The strain along [010] under uniaxial stress required for the mean nearest-neighbour distance of CoNi2Cu4 (Imm2) to reach 2.497 Å, within a tolerance of 0.001 Å, is located by a series of EAM runs in LAMMPS. Calculations were restricted to 0, +0.75, +1.5 and +2.25 %.

At 0 %, a value of 2.504 Å is obtained. The value from the first run at an extreme setting was found to be too high, which left settings on one side only. +0.75 % was taken next and gave 2.497 Å. The target of 2.497 Å is thus met within the tolerance, and no further runs were required.